Which pressure brings the volume per atom of TiTa2Nb2N5 (R3m) to 9.895 Å³, within 0.020 Å³, can be answered with PET-OMAD-S calculations in UPET, and that is what was done here. Keep in mind that the available settings are limited to 0, 4, 8 and 12 GPa.

The first run, at 4 GPa, gives 10.142 Å³. Because pressure lowers the volume per atom, a result that is too high points toward 8 GPa. Running that setting gives 10.016 Å³. Following a linear estimate based on the last two runs, the target lies near 11.8 GPa. The nearest available choice, 12 GPa, gives 9.897 Å³. This is close enough to the target of 9.895 Å³, and the search ends after three runs.